Which of 11 crystals that contain germanium has a volume per atom of 24.618 Å³, within 0.400 Å³? We calculate the volume per atom for one candidate at a time. Each run uses GFN1-xTB in tblite. The table below lists the candidates with their known mean atomic mass.

```
candidate,mean atomic mass (u)
Si6Ge2PbC5 (R3m),41.5
Si3Ge2C3 (Cmm2),33.2
Ge7Sn (Pmn2_1),78.4
SiGe9 (R3m),68.2
Si4Ge3Sn (P3m1),56.1
Ge3Sn (C2/m),84.1
Si2Ge7Sn (Imm2),68.3
Si8GeSnC10 (P1),26.8
Si4Ge7Sn (Cm),61.6
Si4Ge6SnPb (C2),72.8
Si2Ge3Sn (Cc),65.5
```

Earlier data on crystals that contain germanium help here. In these, the volume per atom is mostly larger where the mean atomic mass is higher. This tells us which candidate to try.

We begin with Ge3Sn, which gives 26.162 Å³. The result is above the target. The next candidate should have a lower mean atomic mass. We take Si4Ge6SnPb, whose mean atomic mass is 72.8 u. It gives 25.234 Å³. A straight line through the last two results puts the target at a mean atomic mass of about 65.3 u. Of the remaining candidates, Si2Ge3Sn comes nearest, with 65.5 u. It gives 24.409 Å³. This crystal meets the tolerance. The search ends after three runs.